Searching crystals of space group Cm that contain molybdenum for a given minimum optical phonon frequency

I ask which of 15 crystals of space group Cm that contain molybdenum has a minimum optical phonon frequency of 48.46 cm⁻¹, within 3.00 cm⁻¹, and calculate the minimum optical phonon frequency for one candidate at a time with SevenNet-0 in SevenNet 0.13.0.

The table below gives the known mean atomic mass of all candidates.

| candidate | mean atomic mass (u) |
|---|---|
| TiMoCN | 42.46 |
| W3Mo2C5 | 80.35 |
| W2MoSi5Ge | 75.19 |
| VMoH | 49.30 |
| Hf2Ti3MoN6 | 56.71 |
| TaW3Mo3 | 145.76 |
| NbW4Mo2 | 145.74 |
| AlMoB3 | 31.07 |
| TaWMo2P4 | 85.07 |
| W2MoSi3Ge3 | 85.09 |
| TaNb3W4Mo4 | 131.57 |
| TaWMoSi6 | 69.92 |
| MoAsP | 67.28 |
| WMo7N8 | 60.47 |
| VMo2Si5Ge | 50.66 |

Among crystals of space group Cm that contain molybdenum, a higher mean atomic mass has mostly gone with a lower minimum optical phonon frequency in earlier results. I let this guide which candidate to try.

1. Beginning with VMoH, I get 115.81 cm⁻¹.
2. To bring the value down I take NbW4Mo2, whose mean atomic mass of 145.74 u is higher. It yields 47.67 cm⁻¹.

So this is the crystal the search was meant to find.